Searching crystals of four elements for a given effective hole mass

The aim is a crystal with an effective hole mass of 1.09 mₑ, within 0.04 mₑ, chosen from 11 crystals of four elements. Candidates are calculated one by one with LDA in SIESTA 5.4.2. The crystal structures had been relaxed beforehand with a different method, PBEsol.

The table below lists the minimum direct gap of every candidate, taken from earlier calculations.

```
candidate    structure  minimum direct gap (eV)
Cs2Pt3Se2S2       Fmm2                    1.454
AlGa2BN4            Cm                    3.022
Sr2NbGaO6       P4/mmm                    1.403
TiSi2Ge3N8          Pm                    2.176
KLiTa2O6            C2                    4.245
Hf2CoAuSn2         R3m                    1.000
Ba2NbAlO6       P4/mmm                    0.746
Ba2ZrGeO6         Amm2                    2.322
ZrHfGe2O8        I-4m2                    4.102
MgZn3Te2Se2       P3m1                    0.758
Zr2HfSnS8          I-4                    0.959
```

I rely on a pattern seen earlier for crystals of four elements: those with a larger minimum direct gap mostly show a larger effective hole mass.

Starting with MgZn3Te2Se2, I get 0.32 mₑ. That is too low, so I turn to a crystal with a larger minimum direct gap: Ba2ZrGeO6, at 2.322 eV. It gives 1.41 mₑ. From a linear estimate based on the last two results, the target should lie near a minimum direct gap of 1.863 eV. The closest remaining candidate is TiSi2Ge3N8 (2.176 eV). It gives 1.12 mₑ. The result lies within the tolerance of the target, which makes this the crystal I wanted.